**Formation energy of crystals of three elements: locating a target value**

Search among 14 crystals of three elements for a formation energy of -1.04 eV/atom, within 0.05 eV/atom. Each candidate is calculated separately with PBE, using VASP 6.6.1. For each candidate, the mean nearest-neighbour distance is already available from previous calculations:

<table>
<tr><th>candidate</th><th>mean nearest-neighbour distance (Å)</th></tr>
<tr><td>ZnRh2O4 (spinel)</td><td>2.04</td></tr>
<tr><td>HgPdPb4 (I422)</td><td>3.08</td></tr>
<tr><td>BaSnS3 (P6_3/mmc)</td><td>2.76</td></tr>
<tr><td>Ru3WO8 (Cmmm)</td><td>1.95</td></tr>
<tr><td>Ga5As3P2 (R3m)</td><td>2.42</td></tr>
<tr><td>MnFe3Pt4 (I4/mmm)</td><td>2.70</td></tr>
<tr><td>GePbO2 (Cmc2_1)</td><td>1.99</td></tr>
<tr><td>Mo2AsP (Pmc2_1)</td><td>2.49</td></tr>
<tr><td>Ti2NiRu (P4/mmm)</td><td>2.63</td></tr>
<tr><td>HgPb3Te4 (R3m)</td><td>3.03</td></tr>
<tr><td>LaAsO4 (I4_1/amd)</td><td>1.85</td></tr>
<tr><td>CdPbSe2 (P3m1)</td><td>2.76</td></tr>
<tr><td>In8CuAg3 (C222)</td><td>2.91</td></tr>
<tr><td>Zn3TeSe2 (Imm2)</td><td>2.51</td></tr>
</table>

In earlier results for crystals of three elements, the mean nearest-neighbour distance and the formation energy mostly rise together: a larger mean nearest-neighbour distance, a higher formation energy. This trend guides the search among the candidates.

For Ga5As3P2, the first candidate, the calculated formation energy is -0.37 eV/atom. Too high, so a smaller mean nearest-neighbour distance is chosen: GePbO2, at 1.99 Å. Result: -1.08 eV/atom. The tolerance is met, and the search ends with this crystal.